For WMoO6 (I4/mmm), the lattice parameter a depends on the pressure. This search finds the pressure that gives a lattice parameter a of 5.3427 Å, within 0.0030 Å. The calculations are done with PBEsol in VASP. Runs are possible only at the following settings: 0, 2.5, 5 and 7.5 GPa.

At 0 GPa, the first run gives 5.3712 Å. The value so far is too high. Since pressure usually shortens the lattice parameters, the next setting is taken from the side this points to. That setting is 5 GPa. It gives 5.3354 Å. One result at 0 GPa and one at 5 GPa lie on either side of the target. A run at 2.5 GPa falls between these settings. Its result is 5.3528 Å. No available setting meets the tolerance. The neighbouring settings 2.5 GPa and 5 GPa give results on either side of 5.3427 Å. Of the two, 5 GPa comes closest, with 5.3354 Å. Linear interpolation places the target near 4.0 GPa.